Which biaxial strain in the (0001) plane gives Si3Ge3N8 (R3) the wanted minimum direct gap

The target is a minimum direct gap of 5.10 eV for Si3Ge3N8 (R3), within 0.03 eV, and the setting to find is the biaxial strain in the (0001) plane. The runs used DD-r2SCANH in VASP 6.6.1. Structure relaxation was done earlier, with PBEsol. The setup allows runs at -1.5, -0.75, 0, +0.75 and +1.5 % and at no other settings.

The first run, at 0 %, gives 5.31 eV. The value lies above the target. To learn which way to go, a second run was made at +1.5 %, giving 4.87 eV.

A linear estimate through the last two runs gives about +0.72 %. +0.75 % is the nearest setting there, with 5.11 eV. This lies within the tolerance of the target, which ends the search.